The question for this part of the work was at what thickness of a hydrogen-capped film with (111) faces the band gap of Ge (diamond) comes to 0.610 eV, within 0.020 eV. We answered it with r2SCAN calculations in VASP 6.6.1. The structures used here were relaxed beforehand with PBE. Our runs are restricted to 6.7, 10, 13.3 and 16.6 Å, which means any answer must come from among these points.

The search opened with a run at 16.6 Å, which gave 0.453 eV. After the first run, made at an extreme of the range, came out too low, the direction of the search was fixed, and the following run at 10 Å produced 0.616 eV. Since this is within the tolerance, the search was complete.